## Finding a crystal with a given effective hole mass among crystals of space group I4mm

The aim is to find which of 9 crystals of space group I4mm has an effective hole mass of 1.33 mₑ, within 0.04 mₑ. The effective hole mass is calculated with PBEsol in VASP, one candidate at a time.

Earlier calculations provide the minimum direct gap for every candidate. These values are collected in the following table.

| candidate | minimum direct gap (eV) |
|---|---|
| Sr3HfTiO7 | 2.099 |
| ZrTiGe2O6 | 2.550 |
| LaLuMgSe4 | 1.477 |
| Ca4SbPO | 1.215 |
| Ca3HfGeO7 | 3.339 |
| HfTiPb3O7 | 1.636 |
| YSc2Al2N5 | 0.368 |
| Na2TlAgO2 | 1.152 |
| SrYGaO4 | 4.187 |

Among crystals of space group I4mm, a larger minimum direct gap has mostly gone together with a larger effective hole mass in earlier results, and the search uses this as a guide.

The search starts with Na2TlAgO2. Its calculated effective hole mass is 0.59 mₑ. As the result falls short of the target, we turn to a crystal with a larger minimum direct gap, namely Ca3HfGeO7 (3.339 eV), which yields 1.28 mₑ. To raise the value toward the target, we move to a larger minimum direct gap with SrYGaO4, whose minimum direct gap is 4.187 eV. Its result is 1.66 mₑ. What the results and the search rule suggest is a crystal with a minimum direct gap from 3.339 eV to 4.187 eV. No candidate that has not yet been tried lies in that interval. The search is therefore closed after three runs without a match, and the closest value reached was that of Ca3HfGeO7, at 1.28 mₑ.